Question: at which biaxial strain in the (10-10) plane does the in-plane stress of Ti (hcp) come to 2.74 GPa, within 0.60 GPa? I answer it with HSE06 calculations in the unnamed plane-wave code. I can only run the calculation at -2.4, -1.2, +1.2 and +2.4 %.

I start at -1.2 %. It gives -2.51 GPa. Current result: too low. Because more stretching needs more tensile stress, the next setting is +1.2 %. It gives 2.78 GPa. This result is within the tolerance, so no further runs are needed.